# Matching a required mean nearest-neighbour distance within a set of crystals of four elements

Among 13 crystals of four elements, a crystal with a mean nearest-neighbour distance of 2.763 Å (tolerance 0.030 Å) was sought. Each candidate was calculated in turn with PBEsol in the unnamed code.

The candidates and their known mean atomic mass were as follows.

```
candidate,mean atomic mass (u)
LuScNb2O8 (I-4m2),44.48
MnFe2Ni6Pd3 (Pmm2),69.84
KLaHf2Se6 (P4/mmm),100.88
HfTiSi2Ge2 (F222),71.30
Nb2CuAuSi4 (P-4m2),69.83
Zn3SiGe2P6 (C2),46.28
TaAlCoIr (P4mm),114.77
HfTa2Nb2N5 (Amm2),79.62
Al3NiCuRu (Cmcm),50.71
NaLuRhSb (P-43m),105.66
Co3NiCu8Ag4 (P3m1),73.46
LaYGa2O6 (P4/mmm),46.33
AgPtW3Mo3 (Pmmm),142.79
```

Earlier results for crystals of four elements showed that those with a higher mean atomic mass mostly had a larger mean nearest-neighbour distance. This trend was used to choose the next candidate. The initial candidate, MnFe2Ni6Pd3, yielded a mean nearest-neighbour distance of 2.543 Å. Too low. The next candidate, KLaHf2Se6, had a higher mean atomic mass (100.88 u) and gave 2.764 Å. This crystal satisfied the criterion, and the search was closed.